Searching among sheets that contain sulfur for a target band gap

Among 13 sheets that contain sulfur, we look for a band gap of 0.41 eV, within 0.09 eV, by computing one candidate at a time with PBE+D3 in SIESTA. Earlier calculations provide the mean nearest-neighbour distance of each candidate, listed in the following table.

| candidate | form | mean nearest-neighbour distance (Å) |
|---|---|---|
| SiS2 | single layer | 2.16 |
| Sb2TeSeS | single layer | 2.90 |
| In2S3 | single layer | 2.61 |
| LaBiS2O | single layer | 2.54 |
| Sb2S3 | 3 layers | 2.75 |
| Ga2In2Se3S | 2 layers | 2.56 |
| GaS | single layer | 2.37 |
| ZnIn2S4 | single layer | 2.45 |
| Bi2S3 | turned 180°, S over S | 2.82 |
| Sb4SeS5 | 2 layers | 2.75 |
| GaInS2 | single layer | 2.47 |
| Sn4Se3S5 | 2 layers | 2.66 |
| ZnGa2S4 | single layer | 2.31 |

The choice of candidates follows a trend seen in earlier results for sheets that contain sulfur. In these, a larger mean nearest-neighbour distance usually comes with a smaller band gap.

1. The first candidate is LaBiS2O, whose band gap comes out at 0.92 eV.
2. This is too high, so we turn to a crystal with a larger mean nearest-neighbour distance: Sn4Se3S5, with a mean nearest-neighbour distance of 2.66 Å, gives 0.92 eV.
3. A larger mean nearest-neighbour distance should lower the result, so we calculate Sb2S3, with 2.75 Å, and find 0.38 eV.

This crystal fulfils the criterion, which concludes the search.